The biaxial strain in the (110) plane at which BaSrHf2O6 (P4/mmm) reaches a target mean nearest-neighbour distance

We searched for the biaxial strain in the (110) plane at which the mean nearest-neighbour distance of BaSrHf2O6 (P4/mmm) equals 2.2333 Å to within 0.0006 Å. All runs used PET-OMAD-S as implemented in UPET 0.3.1. The accessible settings are restricted to 0, +0.5, +1 and +1.5 %.

The starting point was 0 %, which gave 2.2240 Å. So far the result is too low. It is known that stretching a crystal usually moves its atoms apart. The search therefore moves to +1 %. There the value is 2.2329 Å. This meets the tolerance. In total, the search required two runs.